**Finding the pressure that gives CsPbBr2Cl (P4/mmm) a chosen band gap**

The band gap of CsPbBr2Cl (P4/mmm) is to be brought to 1.58 eV, within 0.02 eV, by varying the pressure. Each run is an LDA calculation in ABINIT 10.8.3. The geometries come from a prior relaxation with PBE. The accessible settings are limited to 0, 0.5, 1, 1.5 and 2 GPa.

The search starts at 0 GPa, which gives 1.65 eV. The value from the first run, taken at an end of the range, is too high. This leaves the settings on one side only, and 1 GPa comes next, giving 1.49 eV.

Drawing a straight line through the last two results puts the target near 0.44 GPa. The run at 0.5 GPa, the nearest setting, gives 1.57 eV. The target 1.58 eV is met within the tolerance, and the search ends.